## Matching a target work function of NbTeSe (single layer) through adjustment of the biaxial strain in its plane

This section seeks the biaxial strain in its plane for which NbTeSe (single layer) attains a work function of 5.151 eV, allowing a deviation of 0.008 eV. The work function is calculated with PBEsol using the unnamed code. Runs were possible at -2, -1, 0, +1 and +2 % only, and the discussion below is confined to these settings.

The first calculation, at 0 %, gives 5.102 eV. As the value falls short of the target and the direction of change is not yet known, a second run is carried out at +2 %. It gives 5.200 eV. Drawing a straight line through the two most recent results, the target would be met at approximately +1.0 %. The calculation is therefore made at +1 %, the nearest available setting, and gives 5.152 eV. With this result, the target of 5.151 eV is met within the tolerance, and the search concludes after three runs.